For a set of 16 crystals that contain lithium, a candidate with a mean nearest-neighbour distance of 2.2624 Å, within 0.0500 Å, was sought. The calculations were performed with VASP and PBE, one candidate at a time.

The mean atomic mass of each candidate, which is already known, is listed in the following table.

| candidate | structure | mean atomic mass (u) |
|---|---|---|
| LiTi2O3 | P-3m1 | 25.1 |
| LiY3Cd2Pd2 | R-3m | 88.9 |
| NaLi2N3O6 | Imm2 | 14.6 |
| Li2GeS3 | Cc | 30.4 |
| Li3AuBr4 | I4/mmm | 67.2 |
| LiTl2FeF6 | P-3m1 | 58.6 |
| Li2MgHg | P4/mmm | 59.7 |
| LiFePO4 | I-4 | 22.5 |
| LiFeAs | P4/nmm | 45.9 |
| LiInF2 | P4/mmm | 39.9 |
| CaLi2MgP2O8 | P-3 | 19.2 |
| LiPd2Ge | Heusler | 73.1 |
| Li2Mg3As2Se | P4/mmm | 39.5 |
| Li3Al2GaO6 | P31m | 20.0 |
| LiMgAl | half-Heusler | 19.4 |
| NaLiNb2O4 | P-3m1 | 35.0 |

Among crystals that contain lithium, a higher mean atomic mass has been found in earlier results to go mostly with a larger mean nearest-neighbour distance, and the selection was guided accordingly.

For LiInF2, the first candidate, the mean nearest-neighbour distance was calculated as 2.4973 Å.

A crystal with a lower mean atomic mass was required, since the result was too high. For Li2GeS3, with 30.4 u, the calculation yielded 2.2784 Å.

Agreement within the tolerance was thereby obtained, and the search among the crystals was ended after two runs.